Which of 11 crystals of space group P3m1 that contain nitrogen has an elastic constant C11 of 599.00 GPa, within 10.00 GPa? Candidates were calculated one at a time using SevenNet-l3i5 in SevenNet. Previously calculated volumes per atom of the candidates are listed below.

```
candidate   volume per atom (Å³)
ZrHfCN                      12.6
Y2Sc3InN6                   12.9
YScAlN3                     11.6
CdGeN2                      14.0
CrMoCN                       9.7
AlGaIn2N4                   13.6
Nb5MoC3N3                   11.0
CdSnN2                      16.4
Zr3AlMo2N6                  11.2
AlGa3In2N6                  13.0
CdSiN2                      12.3
```

Among crystals of space group P3m1 that contain nitrogen, earlier data showed volume per atom and elastic constant C11 mostly moving in opposite directions: a larger volume per atom usually meant a lower elastic constant C11. Candidates were picked accordingly. The first candidate was YScAlN3, with an elastic constant C11 of 301.54 GPa. To bring the value up, a smaller volume per atom was needed. CrMoCN, at 9.7 Å³, was calculated and returned 598.75 GPa. The result met the target of 599.00 GPa within the tolerance, so this was the crystal being sought.